### Finding a match for a specified minimum direct gap among crystals that contain sulfur

The goal was to identify which of 10 crystals that contain sulfur has a minimum direct gap of 0.96 eV to within 0.08 eV. For this purpose, the minimum direct gap was calculated with LAK in VASP 6.6.1, one candidate after another. Prior to these calculations, the crystal structures were relaxed with r2SCAN. The known values of the mean atomic mass for the candidates are collected in the following table.

```
candidate	structure	mean atomic mass (u)
Ag3PS4	Pmn2_1	60.4
Zn2Cd3HgS6	Cm	71.7
KSbS2	C2/c	56.2
In2TeS	Fmmm	97.3
Mg5PbSe3S3	Cm	55.2
MgZn3S4	Pm	43.6
ScGaAg2S4	I-42m	57.3
In2Se2S	Cm	83.9
Ag3AsS4	I-42m	65.8
Cu2GePbS4	I-4	66.9
```

The choice of candidates was guided by earlier results for crystals that contain sulfur, in which a higher mean atomic mass mostly goes together with a smaller minimum direct gap.

We began with Mg5PbSe3S3, for which the calculation yields 2.91 eV.

The value exceeds the target, and we therefore selected In2Se2S, whose mean atomic mass of 83.9 u is higher. Its calculation gives 1.05 eV.

This is above the target, so we turned to a crystal with a higher mean atomic mass, namely In2TeS (97.3 u), which gives 0.36 eV.

With the aim of reaching 0.96 eV, the search was guided by a rule that, together with the values computed so far, narrows the mean atomic mass of the wanted crystal to between 83.9 u and 97.3 u. Since no candidate left untried has a mean atomic mass in this window, the search stops at this point. In three runs, the nearest value was 1.05 eV, found for In2Se2S.